We sought which of 11 crystals of four elements has a bulk modulus of 192.1 GPa, within 4.0 GPa, calculating the bulk modulus one candidate at a time with PET-OMat-S in UPET. For each candidate, the table below gives the mean nearest-neighbour distance obtained in earlier calculations.

| candidate | mean nearest-neighbour distance (Å) |
|---|---|
| ScTaGe2Te2 (P4mm) | 2.84 |
| Zr2HfTi2N5 (Immm) | 2.20 |
| Sr2Al2GaGe (Pmm2) | 2.83 |
| Sc6AlInN8 (P2/m) | 2.21 |
| LaGaNi2Si (I4mm) | 2.51 |
| Co2Ag2Si3Ge (Pm) | 2.38 |
| Hf3TaSiGe (Aem2) | 2.71 |
| Zr2GaInN4 (Cmmm) | 2.26 |
| La4Al3FeO12 (Im-3m) | 2.06 |
| HfCrSiC (R3m) | 2.21 |
| ZrTaNbGa9 (Cm) | 2.71 |

In earlier results for crystals of four elements, crystals with a larger mean nearest-neighbour distance mostly had a lower bulk modulus, which guides the selection here.

1. The first candidate is Zr2HfTi2N5, with a calculated bulk modulus of 251.4 GPa.
2. With the result above the target, we turned to Co2Ag2Si3Ge, whose mean nearest-neighbour distance of 2.38 Å is larger, and found 110.5 GPa.
3. On a linear estimate from the two most recent results, the target corresponds to a mean nearest-neighbour distance near 2.28 Å. The closest remaining candidate is Zr2GaInN4, at 2.26 Å. Its result is 177.8 GPa.
4. Since the result falls short of the target, we moved to a smaller mean nearest-neighbour distance and calculated Sc6AlInN8 (2.21 Å), obtaining 193.4 GPa.

The search therefore ends with this crystal, which is the one that was sought.